# Share of Ba replaced by Sr needed for a target lattice parameter c in Ba2HN (P-3m1)

At which share of Ba replaced by Sr does the lattice parameter c of Ba2HN (P-3m1) reach 6.61 Å, within 0.02 Å? Calculations with PBEsol in VASP answer this. The data set covers 0, 33.3, 50, 83.3 and 100 % and no other settings.

First run: at 100 %, 6.46 Å. The first run used a setting at one end of the range. Its result was too low. Only settings on one side are left. The next run uses 50 % and gives 6.60 Å. This matches the target of 6.61 Å within the tolerance. The search stops after two runs.